This search looks for the thickness of a film with (11-20) faces that brings the mean nearest-neighbour distance of InAgO2 (R-3m) to 2.067 Å, to within 0.001 Å, using PBEsol calculations in VASP. Runs are available only at the following settings: 4.9, 6.6, 8.2 and 9.9 Å.

At 4.9 Å, the first run yields 2.041 Å. With the first run at an end of the range and its value too low, only one direction is left to explore. The workflow continues with 6.6 Å: 2.058 Å. Not far enough yet, so the search continues in the same direction to 9.9 Å, which gives 2.067 Å. That lies within the tolerance, which ends the search.